The aim was to find the pressure at which the density of GeSe (rock salt) reached 6.03 g/cm³ within 0.02 g/cm³. This was determined from MACE-MPA-0 calculations in MACE. The grid of settings comprised 0, 1.5, 3, 4.5 and 6 GPa only.

A first calculation was made at 0 GPa and gave 5.55 g/cm³. The run so far had given a value that was too low. The next setting, 1.5 GPa, was taken on the side indicated because pressure raises the density. It yielded 5.68 g/cm³. A linear estimate from the last two runs placed the target near 5.5 GPa, so the next run was made at 6 GPa, the closest available setting. It gave 6.03 g/cm³. With this result inside the tolerance, the search ended.

All runs described above are listed in the table below in the order in which they were performed.

| pressure (GPa) | density (g/cm³) |
|---|---|
| 0 | 5.55 |
| 1.5 | 5.68 |
| 6 | 6.03 |